**Finding the strain along [0001] under uniaxial stress that gives SiC (P6_3mc) the wanted c-axis lattice thermal conductivity at 300 K**

Using Quantum ESPRESSO with PBEsol, I searched for the strain along [0001] under uniaxial stress at which the c-axis lattice thermal conductivity at 300 K of SiC (P6_3mc) comes to 243.98 W/(m K), within 4.00 W/(m K). For this check, the available settings are -1.5, 0, +1.5 and +3 %, so the answer has to come from one of those.

Run 1 at −1.5 % comes out at 286.20 W/(m K).

First run: an extreme setting, and the value is too high. There is nothing further out in that direction, so the search moves the other way. +1.5 % gives 243.73 W/(m K).

That is within the tolerance, so the search stops here.

An interpolation between runs puts exactly 243.98 W/(m K) at about +1.48 %.